Sought: a crystal among 11 crystals of space group Im-3m that contain aluminium whose Young's modulus is 118 GPa, within 7 GPa. The Young's modulus is obtained with MACE-MPA-0 in MACE 0.3.16, for one candidate at a time. For each candidate, the mean nearest-neighbour distance had already been calculated. These values are collected in the table below.

```
candidate    mean nearest-neighbour distance (Å)
Ti3AlCu4                                   2.645
Ti12AlIn3N4                                2.266
Ti3NbAl12                                  2.797
Ti12Al3InN4                                2.242
Ti3AlCo4                                   2.547
Al5Co3                                     2.525
Mn3AlCo4                                   2.483
Al7Pd3                                     2.570
Al4NiCu3                                   2.550
TiNb3Al12                                  2.811
TiAl3Ru4                                   2.625
```

A trend known from earlier results for crystals of space group Im-3m that contain aluminium was used: a larger mean nearest-neighbour distance mostly goes with a lower Young's modulus.

The calculation for the first candidate, Ti12AlIn3N4, yields 194 GPa. Since the value is too high, a candidate with a larger mean nearest-neighbour distance is chosen. Mn3AlCo4 (2.483 Å) gives 266 GPa. The result for Mn3AlCo4 does not follow the rule of thumb and lies further from the target. Other factors besides the mean nearest-neighbour distance evidently play a part. The search continues. With the result too high, TiNb3Al12 is taken next, as its mean nearest-neighbour distance of 2.811 Å is larger. It gives 121 GPa. The target of 118 GPa is matched within the tolerance by this crystal, and the search was closed after three runs.